The aim is to find, among 12 point defects in crystals that contain selenium, one with a change in volume per atom of 1.8 %, to within 0.1 %. Candidates are calculated one after another with r2SCAN+D3(BJ), using VASP 6.6.1.

The table below collects the distance to the site's neighbours for every candidate, as found in earlier calculations.

| candidate | crystal structure | defect | mean distance to neighbours (Å) |
|---|---|---|---|
| ZrSnSe4 | P-3m1 | Ti-doped, cell of 24 atoms | 2.604 |
| Ga8Se5S3 | P3m1 | 12.5% Si | 2.392 |
| HfPtSe4 | P-3m1 | La-doped, cell of 24 atoms | 2.907 |
| HfPtSe2S2 | Pm | Br-doped, cell of 24 atoms | 2.846 |
| W2TeSe2S | P3m1 | 12.5% P | 2.372 |
| SnSe2 | CdI2 type | Al-doped, cell of 27 atoms | 2.596 |
| WMoTe2Se2 | P3m1 | Nb-doped, cell of 24 atoms | 2.662 |
| WSeS | Pm | 25% Cl | 2.552 |
| PtSeS | P3m1 | 8.33% Sb | 2.633 |
| WMoSe2S2 | P3m1 | 25% Sb | 2.872 |
| In2TeSe | R3m | As-doped, cell of 28 atoms | 2.633 |
| ReW2MoSe8 | Pmm2 | As-doped, cell of 24 atoms | 2.540 |

Among point defects in crystals that contain selenium, a larger distance to the site's neighbours has mostly gone with a larger change in volume per atom in earlier results. The search uses this to pick candidates.

The first candidate is Ti-doped ZrSnSe4, with a change in volume per atom of -1.8 %. Below the target. Next is Br-doped HfPtSe2S2, with a distance to the site's neighbours of 2.846 Å, which is larger. The calculation gives 0.8 %. That is below the target, so the next candidate has a larger distance to the site's neighbours: La-doped HfPtSe4, at 2.907 Å. It gives 6.1 %. From the last two results, a straight line meets the target at a distance to the site's neighbours of roughly 2.858 Å. Among those left, WMoSe2S2 with 25% Sb is nearest with 2.872 Å, and its result is 1.7 %. The result is within the tolerance. This is the crystal we were searching for.